# Searching among crystals of space group I4/mmm for a chosen volume per atom

Here 13 crystals of space group I4/mmm are screened for a volume per atom of 16.69 Å³, within 0.60 Å³. The volume per atom of each candidate is computed separately with PBEsol in the unnamed code. The candidates and their known mean atomic masses are listed below.

```
candidate  mean atomic mass (u)
Mo                         96.0
Hf                        178.5
CoSi2                      38.4
Ba4Sb2O                   115.5
Cd                        112.4
AlNi3                      50.8
ScCu2                      57.3
Rh                        102.9
CaSe                       59.5
Ti2Ag                      67.9
Ag                        107.9
Sr3Zr2O7                   46.4
TiB3                       20.1
```

Among crystals of space group I4/mmm, a higher mean atomic mass mostly goes with a larger volume per atom, as earlier results show. The search uses this to choose the next candidate.

The first calculation is for TiB3. It yields a volume per atom of 8.19 Å³. Being below the target, this calls for a candidate with a higher mean atomic mass. Ti2Ag, at 67.9 u, gives 16.59 Å³. The result meets the target of 16.69 Å³ within the tolerance. This crystal is the one sought, and the search ends after two runs.